The aim here is to find the isotropic strain at which InAs (zinc blende) has a pressure of 2.6 GPa, to within 0.4 GPa, using PBE in the unnamed code. Runs are only possible at the following settings: -3, -2.5, -2, -1.5, -1, -0.5, +0.5, +1, +1.5, +2, +2.5 and +3 %.

The first run, at +2.5 %, gives -3.0 GPa. So far the value is too low. Since compressing the lattice raises the pressure, the next run moves to the side that this points to, with -0.5 %, and gives 0.8 GPa. A linear estimate from the last two results puts the target near -1.92 %. We therefore run at -2 %, the closest available setting, and obtain 3.4 GPa. A linear estimate through the two most recent results points to about -1.54 %. At -1.5 %, the nearest setting available, we get 2.5 GPa. This is close enough to the target of 2.6 GPa, within the tolerance, and the search ends after four runs.